Target: a band gap of 2.093 eV ± 0.010 eV for Rb2S (antifluorite). The setting varied is pressure, and each run is a PBEsol calculation in VASP 6.6.1. The available settings are limited to 0, 1, 2 and 3 GPa.

At 0 GPa, the starting point, the result is 1.995 eV. An undershoot at the very first run, which used the outermost setting, leaves a single direction open. Moving one step in that direction, to 2 GPa, gives 2.177 eV.

Drawing a straight line through the last two results puts the target near 1.1 GPa. At 1 GPa, the nearest setting available, the value is 2.095 eV. The result falls within the tolerance, which completes the search.